## Searching films that contain indium for a wanted ionisation energy

Here is how I searched 11 films that contain indium for an ionisation energy of 6.081 eV, within 0.060 eV. The runs used HSE06@PBE in GPAW, one candidate at a time. All crystal structures come from an earlier relaxation with PBE. These are the band gaps from earlier calculations, one per candidate.

```
candidate,crystal structure,film,band gap (eV)
AlGaIn2N4(010),Cm,6.7 Å,1.946
LiInTe2(110),I-42d,6.9 Å,2.384
GaInAsP(010),Pmc2_1,21.5 Å,1.165
AlGa2In3N6(10-10),P31m,15.2 Å,1.620
AlGa3InAs5(010),Cm,6.2 Å,0.961
Ga2InN3(010),Imm2,5.0 Å,1.915
InAlSb2(11-20),R3m,4.5 Å,1.758
InAlN2(11-20),R3m,6.7 Å,1.897
AlIn2AsP2(100),Imm2,6.2 Å,1.327
NbInO4(001),P2/c,7.8 Å,4.275
AlInAsP(11-20),R3m,4.1 Å,2.631
```

Earlier results for films that contain indium show that those with a larger band gap mostly have a higher ionisation energy. I used that to pick the next candidate.

AlGaIn2N4(010) came first, with a result of 6.218 eV. The result was above the target. So I went to a smaller band gap and chose InAlSb2(11-20) (1.758 eV). That gave 5.287 eV. Too low. Next was Ga2InN3(010), with a larger band gap of 1.915 eV. The result was 6.671 eV. Too high. Next was InAlN2(11-20), with a smaller band gap of 1.897 eV. The result was 6.069 eV. That matches 6.081 eV within the tolerance. This is the one. It took four runs.